### Thickness of a film with (100) faces as a handle on the work function of Sc4AlN5 (C2/m)

I looked for the thickness of a film with (100) faces that brings the work function of Sc4AlN5 (C2/m) to 3.385 eV, within 0.020 eV, using r2SCAN in VASP. Structural relaxation was done separately, with PBEsol, before any of these values were calculated. We can only run at 4.5, 9, 13.5 and 18 Å, which means the closest match among those is the best we can report.

The first setting tried is 13.5 Å, which gives 3.251 eV.

Too low. With only one point it isn't clear which way to move, so I tried 9 Å next and got 3.393 eV.

That's within the tolerance, so the search is done.